I search 11 crystals of three elements for a longitudinal speed of sound of 4.8 km/s, within 0.1 km/s. Each candidate gets its own MACE-MPA-0 calculation in MACE.

Here is the mean nearest-neighbour distance for each candidate, as known from earlier calculations.

```
candidate          mean nearest-neighbour distance (Å)
Sc3BBi (Pm-3m)                                  2.5332
Co3Ir2Ru (P3m1)                                 2.5354
Ca4Te3Se (Pm-3m)                                3.1510
In6Sb5N (P31m)                                  2.5755
SiCO4 (C222_1)                                  1.4324
ZrSnH4 (R-3m)                                   2.0828
MnAl2Ni3 (I4/mmm)                               2.5013
ScInN2 (Pmm2)                                   2.2723
TaSbO5 (P2/m)                                   1.9523
Ge3N2O3 (Cmc2_1)                                1.8840
Mg5ZnO6 (Cmmm)                                  2.1237
```

Earlier results for crystals of three elements show that those with a larger mean nearest-neighbour distance mostly have a lower longitudinal speed of sound, and I use that to guide the choice.

For MnAl2Ni3, the first candidate, the longitudinal speed of sound comes out at 5.9 km/s.

The value is too high. Next is In6Sb5N, with a larger mean nearest-neighbour distance of 2.5755 Å, and it gives 3.6 km/s.

The value is too low. Next is Sc3BBi, with a smaller mean nearest-neighbour distance of 2.5332 Å, and it gives 4.8 km/s.

So the answer is Sc3BBi, with 4.8 km/s.